Tuning the mean nearest-neighbour distance of RbLiAu2 (P4/mmm) by pressure

My aim in this section is to find the pressure at which RbLiAu2 (P4/mmm) attains a mean nearest-neighbour distance of 2.7204 Å, to within 0.0090 Å. The calculations were done with PBEsol, using Quantum ESPRESSO 7.5. The available data are limited to the settings 0, 2, 4 and 8 GPa.

A first calculation at 0 GPa yields 2.8901 Å. It is known that pressure usually brings the atoms closer together. With the current value too high, this points me towards 4 GPa, where the result is 2.7808 Å. Drawing a straight line through the two most recent points, I expect the target at about 6.2 GPa. The nearest setting I can use is 8 GPa, giving 2.7154 Å. This meets the target of 2.7204 Å within the tolerance, which concludes the search.

Every run mentioned above is listed in the next table, in the sequence in which I carried them out.

```
pressure (GPa),mean nearest-neighbour distance (Å)
0,2.8901
4,2.7808
8,2.7154
```